Among 12 crystals of space group P-6m2, we searched for one with a density of states near the Fermi level of 0.887 states/eV per atom to within 0.030 states/eV per atom. Each candidate was calculated in turn with r2SCAN as implemented in VASP. The geometries come from an earlier relaxation with rev-vdW-DF2. The following table lists the mean atomic mass, which is known for every candidate.

| candidate | mean atomic mass (u) |
|---|---|
| MoBiI | 144 |
| GeSn2C | 81 |
| Ga2SbCl | 74 |
| NbWS4 | 67 |
| ZnSiN2 | 30 |
| InB3N4 | 25 |
| PtMoS4 | 70 |
| ZnGeN2 | 42 |
| WAsI | 129 |
| MoSnTe4 | 121 |
| WSbI | 144 |
| ReTeS | 115 |

For crystals of space group P-6m2, earlier results indicate that the density of states near the Fermi level is mostly higher where the mean atomic mass is higher. The choice of candidates follows this trend.

We started with ZnGeN2, which gave 0.375 states/eV per atom.

With the result below the target, we turned to MoSnTe4, whose mean atomic mass of 121 u is higher. It yielded 0.336 states/eV per atom.

The result for MoSnTe4 moved away from the target, against the rule of thumb. So the mean atomic mass is not all that counts. To raise the result, the next candidate needed a higher mean atomic mass. MoBiI, with 144 u, gave 1.103 states/eV per atom.

The last result exceeded the target. We therefore moved to a lower mean atomic mass and calculated WAsI (129 u), obtaining 0.910 states/eV per atom.

It is therefore the crystal that was looked for. The search required four runs.